## Effective hole mass among crystals that contain sulfur

Search across 9 crystals that contain sulfur. Target effective hole mass: 0.16 mₑ ± 0.02 mₑ. Each candidate is run with r2SCAN+D4 in VASP. The crystal structures used here had been relaxed with PBE+D3(BJ). For each candidate, minimum direct gap is already known from earlier calculations:

```
candidate	structure	minimum direct gap (eV)
AgSO3	P2_1/m	1.769
Bi2Te2S	R-3m	0.318
Al2SeS	P-6m2	2.729
In4TeSeS2	P3m1	0.434
In6TeSe4S	Cm	0.779
InBi3Se3S3	R3m	0.742
InSb3Se3S3	R3m	0.354
Bi4Se5S	C2/m	0.404
Al2SeS	P6_3mc	2.705
```

Guide for the selection: in earlier results for crystals that contain sulfur, minimum direct gaps and effective hole masses mostly rise together. The first crystal calculated is Al2SeS (P6_3mc), with an effective hole mass of 0.53 mₑ. Result too high. Next candidate In6TeSe4S, minimum direct gap 0.779 eV, smaller than before. Result 0.22 mₑ. Linear estimate: minimum direct gap near 0.406 eV. Bi4Se5S, at 0.404 eV, is nearest among those left and gives 0.15 mₑ. This crystal meets the target within tolerance. The search stops here.